For Cs2BrCl (P4/mmm) I look for the share of Cs replaced by Rb at which the density comes to 3.150 g/cm³, within 0.020 g/cm³, using PBE calculations in Quantum ESPRESSO. I can only run the calculation at 0, 25, 50, 75 and 100 %, so I will restrict the search to these settings.

Starting at 75 %, I find 3.046 g/cm³.

That is too low, and a single run does not tell me which way to go, so I try 50 % next. This gives 3.146 g/cm³. That is within the tolerance, so I stop here.